**Finding the pressure that gives AlBPN (P-6m2) a chosen density**

The aim is to find the pressure at which AlBPN (P-6m2) has a density of 2.66 g/cm³, within 0.01 g/cm³. Method: PBEsol+D3(BJ) in GPAW 26.7.0. Calculations can be done at 0, 1, 2 and 4 GPa and at no other setting.

A run at 2 GPa yields 2.55 g/cm³. The value so far is too low. Since pressure raises the density, the next setting is 4 GPa. It gives 2.66 g/cm³. This meets the target of 2.66 g/cm³ within the tolerance, and the search ends after two runs.